# Matching a target minimum direct gap among crystals that contain zinc

The search covers 11 crystals that contain zinc. The goal is a minimum direct gap of 0.7 eV, within 0.1 eV. Each candidate is calculated in turn with HSE06 in VASP 6.6.1. The geometries come from an earlier relaxation with PBE. For all candidates the mean atomic mass is known in advance.

| candidate | structure | mean atomic mass (u) |
|---|---|---|
| ZnHgSe2 | P3m1 | 105.98 |
| ZnCdSe2 | P3m1 | 83.93 |
| Zn2Hg2SeS3 | Pm | 88.39 |
| MgZn3Cd2O6 | P3m1 | 45.10 |
| Zn3CdSe2S2 | Cmm2 | 66.33 |
| ZnTe | P6_422 | 96.49 |
| MgZnSe2 | P6_3mc | 61.91 |
| ZnCdSe2 | P-4m2 | 83.93 |
| MgZn2SnO4 | P3m1 | 42.22 |
| ZnSnSeC | I2_12_12_1 | 68.77 |
| ZnCdGe2O6 | R3 | 41.90 |

The candidates are crystals that contain zinc. In earlier results for such crystals, a higher mean atomic mass mostly went with a smaller minimum direct gap. This rule guides the search.

MgZn2SnO4 goes first and gives 1.2 eV.

The value is too high. So the next pick is MgZnSe2, whose mean atomic mass is higher, at 61.91 u. It gives 2.6 eV.

Against the rule of thumb, MgZnSe2 moved the result further from the target. The mean atomic mass alone does not settle it. The search continues. To bring the value down toward the target, we try a higher mean atomic mass. ZnHgSe2, at 105.98 u, gives 0.7 eV.

This is the crystal that was sought. The search ends.